Problem: which of 11 sheets that contain selenium has an electron affinity of 5.198 eV, within 0.040 eV? The electron affinity is calculated with rev-vdW-DF2 in Quantum ESPRESSO, one candidate at a time. The following table lists the band gap of each candidate, known from earlier calculations.

| candidate | form | band gap (eV) |
|---|---|---|
| PtSe2 | single layer | 1.28 |
| PbBi2Se4 | single layer | 0.96 |
| PdSeO3 | single layer | 1.09 |
| InSe | 2 layers | 1.37 |
| Sc2Ge2Se5 | single layer | 0.98 |
| WMoSe4 | single layer | 1.50 |
| ZrHf3Se8 | single layer | 0.53 |
| GeSnSe2 | 4 layers | 0.67 |
| PtSnP2Se6 | 2 layers | 0.81 |
| ZrHf2Se5S | 2 layers | 0.52 |
| MoSe2 | parallel, Se over a hollow | 1.23 |

In earlier results for sheets that contain selenium, the band gap and the electron affinity mostly move in opposite directions: a larger band gap, a smaller electron affinity. This trend guides the search among the candidates.

We start with PtSnP2Se6. The result is 4.747 eV.

To raise the result, ZrHf2Se5S is taken next, with a smaller band gap of 0.52 eV. It gives 5.266 eV.

Fitting a straight line to the last two results gives a band gap of roughly 0.56 eV. Of those left, ZrHf3Se8 (0.53 eV) is nearest, and its value is 5.198 eV.

This is the crystal that was looked for. The search took three runs.